## Selecting among crystals that contain indium by minimum direct gap

Calculations with PBE+D4 in VASP are used to search 9 crystals that contain indium for one with a minimum direct gap of 0.398 eV, within 0.010 eV. Only one candidate is calculated at a time. The crystal structures had been relaxed with PBE+D3(BJ) before these calculations were made.

The following table gives the known mean atomic mass of every candidate.

\begin{tabular}{lrr}
\hline
candidate & structure & mean atomic mass (u) \\
\hline
GaInS2 & R3m & 62.2 \\
In8Te2Se3S3 & P3m1 & 94.2 \\
GaIn3Se3S & Cm & 85.4 \\
In6TeSe2S3 & Cm & 89.2 \\
GaIn2Se2S & Cm & 81.6 \\
In2SeS & P3m1 & 85.2 \\
In3Se2S & Cm & 89.1 \\
Ga3InSe4 & P3m1 & 80.0 \\
Ga3InTe4 & P3m1 & 104.3 \\
\hline
\end{tabular}

The selection is guided by earlier results for crystals that contain indium, in which a higher mean atomic mass mostly accompanies a smaller minimum direct gap. For In3Se2S, taken first, the minimum direct gap comes out as 0.466 eV. Since the result exceeds the target, the next candidate should have a higher mean atomic mass. In8Te2Se3S3 is chosen (94.2 u), and 0.153 eV is obtained. If the last two results are joined by a straight line, the target corresponds to a mean atomic mass of roughly 90.2 u. Among those not yet calculated, In6TeSe2S3 (89.2 u) is nearest, and the result is 0.395 eV. This crystal is therefore the one sought, and the search is ended.